Finding the pressure that gives Y5Ge3 (P6_3/mcm) a chosen lattice parameter c

Using UPET 0.3.1 with PET-OMat-S, runs at several values of the pressure are made until the lattice parameter c of Y5Ge3 (P6_3/mcm) is within 0.010 Å of 6.311 Å. Runs are available only at the following settings: 0, 1.5, 3 and 6 GPa.

A first run at 0 GPa yields 6.419 Å. The value so far is too high. Since pressure usually shortens the lattice parameters, the next setting to try is 1.5 GPa, and it gives 6.360 Å.

A straight line through the last two runs reaches the target at about 2.7 GPa. The nearest available setting is 3 GPa, which gives 6.307 Å. That falls within the tolerance, which completes the search in three runs.